Searching crystals that contain molybdenum for a chosen minimum direct gap

Among 11 crystals that contain molybdenum, one with a minimum direct gap of 0.99 eV within 0.03 eV is the goal. We compute the minimum direct gap candidate by candidate with PBEsol in GPAW. All calculations start from structures that rev-vdW-DF2 had already relaxed. We already know the mean atomic mass of every candidate and list it below.

```
candidate   structure  mean atomic mass (u)
WMoSe4          P-6m2                  99.3
WMoSe3S          P3m1                  91.5
WMoTe3Se         C2/m                 123.6
WMoSe4          P-3m1                  99.3
W3MoTe2Se6         Pm                 114.7
W3MoTe2Se6      P-6m2                 114.7
MoS2         P6_3/mmc                  53.4
W3MoTe8         P-6m2                 139.0
WMo3Te2Se6       P3m1                 100.1
MoTeSe             Pm                 100.8
MoO3             Pnma                  36.0
```

The choice follows a trend from earlier results for crystals that contain molybdenum: those with a higher mean atomic mass mostly have a smaller minimum direct gap.

We begin with WMoSe4 (P-3m1) and obtain 1.26 eV. The value lies above the target, and W3MoTe2Se6 (Pm), with a higher mean atomic mass of 114.7 u, comes next. The calculation yields 0.98 eV. This matches the target of 0.99 eV, and the search stops after two runs.